The biaxial strain in the (001) plane is adjusted until the band gap of Ba2ZrTiO6 (P4mm) lies within 0.02 eV of 2.99 eV. Each run uses SCAN as implemented in VASP. Each crystal structure had first been relaxed using PBEsol. The calculations are available only at the following settings: -3, -1.5, 0, +1.5 and +3 %.

The first run, at 0 %, gives 2.90 eV. The result lies below the target. To find the direction, a second run follows at +1.5 %, giving 2.83 eV. A linear estimate from the last two results points to about -1.9 %. The run at -1.5 %, the closest available setting, gives 2.99 eV. The result meets the target of 2.99 eV within the tolerance. No further run is needed, and the search ends after three runs.